The question is which of 12 films with (100) faces that contain nitrogen has an ionisation energy of 3.965 eV. A tolerance of 0.100 eV is allowed. Each candidate is calculated one at a time with PBEsol in Quantum ESPRESSO 7.5.

Earlier calculations give the band gap of each candidate. The table lists these values.

\begin{tabular}{lrrr}
\hline
candidate & crystal structure & film & band gap (eV) \\
\hline
Al2Ga2P2NCl3(100) & – & 10 Å, N at the surface & 2.11 \\
Hf2N2O(100) & C2/m & 17.8 Å & 1.95 \\
MgGeN2(100) & Pna2\_1 & 11.0 Å & 1.39 \\
Li2CN2(100) & I4/mmm & 3.7 Å & 3.62 \\
Sc3AlIn2N6(100) & C2/m & 14.3 Å & 0.43 \\
ZrBN2Cl(100) & I-4m2 & 7.8 Å & 2.36 \\
KH2N(100) & P4\_2/ncm & 12.4 Å & 2.07 \\
AlGa2N3(100) & Cmc2\_1 & 4.7 Å & 1.57 \\
La4H3N3(100) & P2/m & 12.0 Å & 1.39 \\
TaNO(100) & C2/m & 18.7 Å & 2.19 \\
LiSiNO(100) & Pca2\_1 & 13.0 Å & 3.65 \\
In3AsN2(100) & Imm2 & 7.5 Å & 0.60 \\
\hline
\end{tabular}

Earlier results for films with (100) faces that contain nitrogen show a pattern. Those with a larger band gap mostly have a higher ionisation energy. This guides the choice.

ZrBN2Cl(100) is calculated first. Its ionisation energy is 6.419 eV.

Too high. The next candidate needs a smaller band gap. We take Sc3AlIn2N6(100), at 0.43 eV. The result is 4.031 eV.

This crystal is the one we were looking for. The search ends.